Our aim is to tune the share of Te replaced by Sb until the lattice parameter b of MgCd4Te4Se (Cm) equals 4.44 Å within 0.01 Å, with every step computed using PBEsol in VASP 6.6.1. For this question we are restricted to runs at 0, 8.33, 12.5 and 25 %.

A first calculation at 0 % returns 4.53 Å. With the first setting at the end of the range giving a value that is too high, there is only one direction left in which to look. The search therefore continues with 12.5 %, which yields 4.44 Å. This lies within the tolerance of the target, so the search ends here.